Goal: a minimum optical phonon frequency of 118.8 cm⁻¹ for YAlO3 (R32), within 0.4 cm⁻¹, by choice of strain along [0001] under uniaxial stress. The runs are done with PBEsol in VASP 6.6.1. Only the settings -3, -2, -1 and 0 % are available for runs.

The first run, at −3 %, gives 115.8 cm⁻¹. The first result, taken at an end of the range, was too low. This leaves only one direction open. Running with −1 % gives 121.9 cm⁻¹. The linear estimate from the last two runs is about −2.0 %. We use the closest setting, −2 %, and get 119.0 cm⁻¹. The result lies within the tolerance, and the target of 118.8 cm⁻¹ is met after three runs.

All runs from this section are collected in the following table in the order they were carried out.

\begin{tabular}{lr}
\hline
strain (\%) & min. optical phonon at Γ (cm⁻¹) \\
\hline
-3 & 115.8 \\
-1 & 121.9 \\
-2 & 119.0 \\
\hline
\end{tabular}